Search over biaxial strain in the (0001) plane for a wanted band gap of W4TeSe7 (P3m1)

The biaxial strain in the (0001) plane at which the band gap of W4TeSe7 (P3m1) reaches 0.38 eV, within 0.02 eV, was determined by calculations with PBE+D3(BJ) in VASP. Runs can only be carried out at the following settings: 0, +1, +2 and +3 %.

First, a run at +2 % was made, giving 0.54 eV. Too high a value was obtained, and one run does not show which way to go. A second run at +3 % gave 0.37 eV. This lies within the tolerance, and the search was stopped after two runs.